Goal for NiO2 (CdI2 type): find the strain along [1-100] under uniaxial stress at which its uniaxial stress reaches 4.94 GPa, within 0.50 GPa. We calculate this with PET-OMAD-S+D3(BJ) in UPET 0.3.1. The available settings are limited to -1.6, -0.8, +0.8 and +1.6 %, and the answer must be sought among these.

We started at +0.8 % and got 2.30 GPa. The value so far is too low. Since more stretching needs more tensile stress, the next run uses +1.6 %, which gives 4.64 GPa. Close enough to 4.94 GPa, so we're done.